## Mo2Si5C7 (R3m): adjusting pressure to reach a chosen volume per atom

We look for the pressure that gives Mo2Si5C7 (R3m) a volume per atom of 10.60 Å³, to within 0.02 Å³, using PBEsol in VASP. The setup allows runs at 0, 2, 4 and 8 GPa and at no other settings.

At 0 GPa the calculation returns 10.97 Å³. We know that pressure lowers the volume per atom. With the value too high, the next setting is 4 GPa, and it returns 10.78 Å³. From the last two runs a straight line gives roughly 7.8 GPa. We take 8 GPa as the nearest setting. Result: 10.61 Å³. That is within the tolerance. The search takes three runs in total.